This section looks for one among 12 crystals of space group P4/mmm with a density of 6.00 g/cm³, within 0.10 g/cm³. Candidates are calculated one at a time with PBE in VASP.

The candidates and their known values of mean atomic mass are shown below.

```
candidate  mean atomic mass (u)
CsTa                     156.93
Al3B2N                    19.43
Sn2TeO                    95.25
NbBr3                     83.15
EuSiF                     66.35
Zn2CdSe3                  80.01
Al2O                      23.32
Ge4N                      60.91
RbGeN                     57.37
Na2B                      18.93
Ga3InP4                   55.99
TaSe2F                    89.47
```

Earlier work on crystals of space group P4/mmm gives a rule. A higher mean atomic mass mostly means a higher density. The search follows this rule. The first calculation is for Ga3InP4. Its density is 5.03 g/cm³. The value is too low. So the search moves to a higher mean atomic mass. The next candidate is Zn2CdSe3 (80.01 u), which gives 3.43 g/cm³. The result for Zn2CdSe3 moved away from the target. This goes against the rule of thumb. So the mean atomic mass is not all that counts. The search goes on. Since the result is below the target, a crystal with a higher mean atomic mass is chosen next. This is CsTa, whose mean atomic mass is 156.93 u, and its result is 8.24 g/cm³. The result is too high. The next candidate is TaSe2F, with a lower mean atomic mass of 89.47 u. It gives 5.79 g/cm³. On a straight line through the last two points, the target lies at a mean atomic mass of about 95.25 u. Sn2TeO, with 95.25 u, is nearest among those left. Its result is 6.02 g/cm³. This is the crystal that was looked for. The search ends here.